Calculations with PBEsol in VASP determine the pressure at which the volume per atom of HfMoSe5 (I4mm) comes to 38.483 Å³, within 0.200 Å³. Runs can be performed at 0, 1, 2 and 3 GPa and at no other setting.

Starting at 0 GPa gives 39.468 Å³. With the value too high and given that pressure lowers the volume per atom, the next run uses 1 GPa. It gives 38.611 Å³. This meets the target within the tolerance, and no further runs are needed.